Calculations with PBEsol+SOC in VASP are used to track down the biaxial strain in the (001) plane at which the density of PbTe (rock salt) comes to 8.6 g/cm³, allowing a margin of 0.1 g/cm³. Runs are available at -3, -1.5, 0, +1.5 and +3 % and at no other settings.

The first run, at 0 %, gives 8.3 g/cm³. So far the result is too low. Physics offers a guide here: stretching a crystal usually lowers its density. Following that hint, the next run uses -3 % and yields 8.8 g/cm³. Fitting a straight line to the last two points puts the target near -1.8 %. At -1.5 %, the nearest setting available, the result is 8.6 g/cm³. The result sits close enough to the target to count as a hit, and the search finishes after three runs.